Using PBE+D3 in SIESTA 5.4.2, we search for the biaxial strain in the (001) plane at which the density of Sr2CaF6 (Immm) equals 3.90 g/cm³ to within 0.01 g/cm³. The calculations, however, can be carried out only at 0, +1.2, +2.4 and +3.6 %, so any answer has to come from among these settings.

Starting at 0 %, we obtain 3.95 g/cm³.

We know that stretching a crystal usually lowers its density. With the current value too high, this points us toward +1.2 %, and the run there gives 3.89 g/cm³.

This meets the target of 3.90 g/cm³ within the tolerance, which brings the search to an end.

Between the runs, interpolation puts the point of exactly 3.90 g/cm³ near +1.00 %.